# Search over pressure for a target maximum zone-centre phonon frequency without LO shift of CuBiSeO (P4/nmm)

For CuBiSeO (P4/nmm), the question was at which pressure its maximum zone-centre phonon frequency without LO shift would equal 435 cm⁻¹, within 3 cm⁻¹. It was answered with PBE calculations run in VASP 6.6.1. No runs were possible at settings other than 0, 4, 8 and 16 GPa.

A first run was made at 16 GPa, giving 462 cm⁻¹. Starting from an extreme setting gave a value that was too high. With every remaining setting on one side, 4 GPa was tried next, and the result was 419 cm⁻¹. From the last two runs, a linear estimate placed the target near 8.5 GPa. The closest setting that could be used was 8 GPa, where the value was 435 cm⁻¹. That value was close enough to 435 cm⁻¹, and the search stopped there, having taken three runs.